Among 11 crystals that contain antimony, one with a band gap of 1.207 eV, within 0.040 eV, is sought. Candidates are calculated one at a time with mBJ in VASP 6.6.1. Structural relaxation had been carried out separately, with r2SCAN. Already known for each candidate is the mean atomic mass, listed as follows.

| candidate | mean atomic mass (u) |
|---|---|
| Al6Sb5P (Pm) | 66.81 |
| Ga2In3Sb5 (Cm) | 109.27 |
| AlGa3SbAs3 (Amm2) | 72.83 |
| Al4SbP3 (R3m) | 40.33 |
| In3SbAsP (Pm) | 95.35 |
| K3Sb2Cl9 (P321) | 48.56 |
| AlGa3SbAs3 (Cm) | 72.83 |
| AlIn2Sb3 (Imm2) | 103.65 |
| Al3InSb4 (P-43m) | 85.35 |
| Ga2InSb3 (Imm2) | 103.26 |
| Al6Sb2As3P (Pm) | 55.10 |

Earlier results for crystals that contain antimony show that those with a higher mean atomic mass mostly have a smaller band gap. The choice of candidate follows this rule. First, Al6Sb2As3P is calculated, giving 1.405 eV. Since the result is too high, Al6Sb5P is taken next, with its higher mean atomic mass of 66.81 u. It gives 1.219 eV. This is the crystal in question, and no further candidates need be examined.